FeSi (P2_13): maximum zone-centre phonon frequency without LO shift against strain along [001] under uniaxial stress

We seek the strain along [001] under uniaxial stress at which FeSi (P2_13) has a maximum zone-centre phonon frequency without LO shift of 404 cm⁻¹, to within 1 cm⁻¹. The maximum zone-centre phonon frequency without LO shift is calculated with SevenNet-0 using SevenNet. Consider only -3, -2, -1 and 0 %, since runs at any other setting are not possible here.

The first run, at -3 %, gives 414 cm⁻¹. The first value is too high, and it was obtained at an end of the range. Only one direction is left. Setting -1 % gives 404 cm⁻¹. This lies within the tolerance, and the search ends.